Reaching a target mean nearest-neighbour distance in IrO2 (rutile) through the thickness of a film with (100) faces

The question is at which thickness of a film with (100) faces the mean nearest-neighbour distance of IrO2 (rutile) reaches 1.9440 Å, within 0.0006 Å. I answered it with r2SCAN+rVV10 calculations in the unnamed plane-wave code. The set of possible settings is fixed: 4.5, 6.8, 9.1 and 11.3 Å.

Starting at 6.8 Å, the result is 1.9412 Å. This falls short of the target. A second run at 4.5 Å is needed to see which way to move, and it gives 1.9291 Å. Since the result moved the wrong way, the search turns around to 11.3 Å. The value there is 1.9440 Å. At 11.3 Å the result is 1.9440 Å, so the target is met after three runs.